For Ge2Sn2Te2SeS (Pm), the aim is an in-plane stress of −1.7 GPa, within 0.3 GPa, and the quantity to be varied is the biaxial strain in the (001) plane. The calculations were carried out at the rev-vdW-DF2 level in VASP. Calculations are, however, available only at -3, -1.5, +1.5 and +3 %, so the answer must be drawn from these settings alone.

Starting at +1.5 %, one obtains 1.0 GPa. −1.5 % is the setting taken next. The reasoning is straightforward: the value is at present too high, and more stretching needs more tensile stress. At −1.5 % the calculation gives −1.2 GPa. The direction was correct and the distance insufficient. A run at −3 %, further along, gives −2.5 GPa. The available settings do not permit the target to be met. The results for −3 % and −1.5 %, which are neighbours, lie on either side of −1.7 GPa, yet each misses it by more than the tolerance. −1.5 % gives the closest value, −1.2 GPa. A straight line between the two results crosses the target at around −2.1 %.

A complete record of the runs, in the order made, is given in the table below.

| strain (%) | in-plane stress (GPa) |
|---|---|
| 1.5 | 1.0 |
| −1.5 | −1.2 |
| −3 | −2.5 |